Using PET-OMat-S in UPET, candidates from 12 crystals that contain phosphorus are calculated one after another to find a maximum zone-centre phonon frequency without LO shift of 895.8 cm⁻¹, within 10.0 cm⁻¹.

From earlier calculations, the bulk moduli of the candidates are as follows.

| candidate | bulk modulus (GPa) |
|---|---|
| AlIn4Sb2P3 (R3m) | 49 |
| In7AsP6 (R3m) | 57 |
| Ga3InSbP3 (Pmm2) | 59 |
| Ga5InP6 (P3m1) | 72 |
| AlGaPN (Pmm2) | 111 |
| LuFe4P12 (Im-3) | 152 |
| In4Sb2AsP (Pmm2) | 43 |
| Sr3BiP (P-6m2) | 25 |
| Ba2VPO6 (P4/mmm) | 120 |
| Sc3BePS4 (P-43m) | 76 |
| AlInP2 (R3m) | 69 |
| In4SbP3 (P3m1) | 49 |

In earlier results for crystals that contain phosphorus, the maximum zone-centre phonon frequency without LO shift is mostly higher where the bulk modulus is higher. This is used to choose the next candidate. The first candidate is In4Sb2AsP, with a maximum zone-centre phonon frequency without LO shift of 264.8 cm⁻¹. Since the result is below the target, the next candidate has a higher bulk modulus. The choice is Ba2VPO6 (120 GPa), which gives 890.9 cm⁻¹. Here the search stops, since this crystal meets the target within the tolerance.